Among 13 films with (010) faces that contain platinum, we look for a density of states near the Fermi level of 1.15 states/eV per atom within 0.04 states/eV per atom, calculating one candidate after another with PBE in Quantum ESPRESSO.

Known values of the mean nearest-neighbour distance, from earlier calculations, are as follows:

```
candidate        crystal structure                     film  mean nearest-neighbour distance (Å)
VPt2(010)                     Immm                    5.7 Å                                 2.67
Pt4Si2GeSn(010)                  –  12 Å, Sn at the surface                                 2.44
PdPt4Si2Ge(010)                  –  12 Å, Pd at the surface                                 2.39
TiPtSi2(010)                Pmn2_1                   11.3 Å                                 2.51
VNiPt(010)                    Imm2                    9.1 Å                                 2.53
PtIrO4(010)                   Cmmm                    9.7 Å                                 1.98
Pt4Si2GePb(010)                  –  12 Å, Pb at the surface                                 2.45
Pt2SiGe(010)                P2_1/m                    3.7 Å                                 2.45
HgPd2Pt(010)                  C2/m                    8.7 Å                                 2.74
CoNiPt(010)                   Imm2                    7.3 Å                                 2.51
PtRu2(010)                    Immm                    5.7 Å                                 2.64
PdPtGe2(010)                Pmn2_1                    5.8 Å                                 2.52
PdPtSi2(010)                Pmc2_1                   18.2 Å                                 2.43
```

Candidates are chosen using a trend seen in earlier results for films with (010) faces that contain platinum. Those with a larger mean nearest-neighbour distance mostly show a higher density of states near the Fermi level. The first result, for Pt4Si2GeSn(010), is 0.44 states/eV per atom. To raise the value, the next candidate has a larger mean nearest-neighbour distance. This is HgPd2Pt(010) at 2.74 Å, giving 1.15 states/eV per atom. This is within the tolerance, so this crystal is the one sought.